Which of 15 crystals of four elements has a band gap of 1.2 eV, within 0.1 eV? The band gap is calculated for one candidate at a time with PBE in GPAW 26.7.0. All structures were taken after a relaxation with PBEsol.

Below, the mean atomic mass is listed for each candidate. These values are already known.

```
candidate    structure  mean atomic mass (u)
Al3Ga3As2N4         Cm                  41.3
SrTi2PbO6        I-42m                  48.7
BaSn2PbO6         Amm2                  67.8
CaAlCuSb2         P3m1                  74.8
In2B2AsP3           Pm                  52.4
ScAl2GaO6          R32                  26.5
BaSrRhO4          I4mm                  56.0
Mg2GeSnO6           R3                  33.6
TaAlNiRu          P4mm                  91.9
TiAlCoCu          P4mm                  49.3
Lu2Y2S3O3           Pm                  67.2
Al2GaAu3Se6         Cm                  99.0
YSc2In2N5         Immm                  47.8
HgPbTeSe           R3m                 153.6
K2NbSbO6        P4/mmm                  38.9
```

Among crystals of four elements, a higher mean atomic mass has mostly gone with a smaller band gap in earlier results, and the search uses this.

We begin with SrTi2PbO6. Its band gap comes out as 1.9 eV.

Too high. The next candidate should have a higher mean atomic mass, so we take Lu2Y2S3O3 (67.2 u). Its result is 2.2 eV.

The calculation for Lu2Y2S3O3 moved away from the target. The mean atomic mass is therefore not the only guide, but the search goes on. To lower the result, we choose TaAlNiRu, whose mean atomic mass of 91.9 u is higher. The calculation gives 0.0 eV.

A straight line through the last two results puts the target at a mean atomic mass of about 78.4 u. Of the remaining candidates, CaAlCuSb2 comes nearest, with 74.8 u, and it gives 0.0 eV.

Since the value falls short of the target, BaSn2PbO6 follows, with a lower mean atomic mass of 67.8 u. It yields 1.2 eV.

This crystal is therefore the one sought, and the search ends after five runs.